Question: which share of P replaced by As gives Fe3NiP2 (Pmn2_1) a lattice parameter a of 3.5941 Å, within 0.0050 Å? It is answered by runs with MACE-MPA-0 in MACE 0.3.16. Runs can be done only at 0, 25, 50 and 75 %.

Run one is made at 0 % and gives 3.4914 Å.

Result of the first run: too low, at an extreme setting. That leaves the settings on one side only. Next: 25 %, which gives 3.5273 Å.

A straight line through the last two runs reaches the target at about 72 %. The nearest available setting is 75 %, which gives 3.5973 Å.

That result is close enough to the target of 3.5941 Å, and the search stops after three runs.